### Tuning the electron affinity of AlP (zinc blende) by thickness of a film with (110) faces

Target: an electron affinity of 3.71 eV for AlP (zinc blende), within 0.04 eV. Variable: thickness of a film with (110) faces. Method: r2SCAN in VASP. Structures: relaxed first with PBEsol, a separate method. The set of possible settings is fixed. It consists of 3.9, 7.7, 11.6 and 15.5 Å.

The first run is at 7.7 Å. It gives 4.36 eV.
The result exceeds the target. To find the direction, a second run is made at 15.5 Å. Result: 4.47 eV.
The step went the wrong way. At 3.9 Å, on the opposite side, the value is 3.70 eV.
The result is close enough to the target 3.71 eV. No further run is needed.